**Screening crystals of space group I4/mmm by density**

The search covers 11 crystals of space group I4/mmm. Target: a density of 6.72 g/cm³, within 0.30 g/cm³. Each candidate is calculated in turn, with MACE-MPA-0 in MACE 0.3.16.

Each candidate's mean atomic mass is listed below. No calculation is needed for it.

```
candidate      mean atomic mass (u)
Ba2Hf2S5O                     80.79
Y2InSn5                      110.77
LaCo2P2                       63.74
Li3ICl2                       36.44
NaIn2                         84.21
NbW4                         165.65
Ta2FeRuPb4O12                 76.98
SrO2                          39.87
Ba4ZrHf2TiO12                 61.87
Hf2TiCN2                      74.15
SrCu2P2                       55.33
```

For crystals of space group I4/mmm, mean atomic mass and density tend to rise together. Earlier results show a higher mean atomic mass mostly paired with a higher density. This steers the choice. The opening candidate, SrCu2P2, yields 5.43 g/cm³. This undershoots. The search turns to LaCo2P2, whose mean atomic mass is higher at 63.74 u. The result is 6.60 g/cm³. This crystal fits the requirement. No further candidates are needed.